At which pressure does the band gap of AlGaAsP (Pmm2) reach 1.038 eV, within 0.006 eV? Calculations with PBEsol in VASP 6.6.1 answer this. Calculations are available only at the following settings: 0, 1.5, 3 and 4.5 GPa.

Our starting point is 1.5 GPa, which gives 1.080 eV. This lies above the target. To learn which way the value moves, we add a run at 0 GPa, and it gives 1.121 eV. From a straight line through the two most recent results, the target lies at about 3.0 GPa. So the next run is at 3 GPa, the nearest available setting. It gives 1.042 eV. With this, the target of 1.038 eV is met within the tolerance, and the search is complete.